Here we search for the pressure that brings the mean nearest-neighbour distance of PbBi2Te4 (I-4m2) to 3.05 Å, to within 0.01 Å. Each trial is a calculation with optB88-vdW in SIESTA. Only 0, 1.5, 3 and 6 GPa are available as settings for the runs, and any answer must be chosen from among them.

The first run is made at 0 GPa and gives a value of 3.18 Å. Because the current value is too high, we need to push it the other way. Here a basic physical fact helps: pressure usually brings the atoms closer together. Following it, we choose 3 GPa and obtain 3.11 Å. The last two runs define a straight line that crosses the target at around 5.6 GPa. At 6 GPa, the closest setting to that, the result is 3.05 Å. This is close enough to 3.05 Å to count as a match, so no further runs are needed. In total we made three runs.